A screen of crystals of space group P3m1 for a chosen density of states near the Fermi level

We search 14 crystals of space group P3m1 for one with a density of states near the Fermi level of 0.442 states/eV per atom to within 0.020 states/eV per atom. Candidates are calculated one after another using PBEsol in Quantum ESPRESSO. As a starting point, the table below gives the volume per atom of each candidate, taken from earlier calculations.

```
candidate,volume per atom (Å³)
GaCuS2,18.46
GaCuO2,11.85
Al3NiPtRh,13.15
MnHgSe2,26.54
PtTeSe,21.80
InB2As3,17.70
ZrSi2Ge2C,16.28
Nb2Mo2P3C,13.68
GaCuSe2,21.67
TaWMo3N5,10.08
CoRu,11.98
Zr2MoC2N,11.57
B2SbN,11.79
MgSnAs2,27.58
```

In crystals of space group P3m1, as earlier results show, those with a larger volume per atom mostly have a lower density of states near the Fermi level. The search is directed accordingly.

A first calculation for Nb2Mo2P3C yields 0.303 states/eV per atom. The value falls short of the target, so we turn to a smaller volume per atom and calculate TaWMo3N5 (10.08 Å³), which yields 0.433 states/eV per atom. With this result, the crystal sought has been found, after two runs in total.